## Finding the biaxial strain in the (010) plane that gives SiGe2 (C2/m) a desired volume per atom

At which biaxial strain in the (010) plane does the volume per atom of SiGe2 (C2/m) come to 21.89 Å³, within a tolerance of 0.02 Å³? To answer this, a series of PET-OMAD-S calculations was run in UPET 0.3.1. Calculations are available only at -0.5, 0, +0.5 and +1 %, so the answer can be given only in terms of these settings.

A first calculation at 0 % gives a value of 21.72 Å³. The value obtained so far is too low, and since stretching a crystal usually gives it more volume, the next run was placed at +0.5 %, which gave 21.88 Å³. This lies within the tolerance of the target, and the search therefore ends here.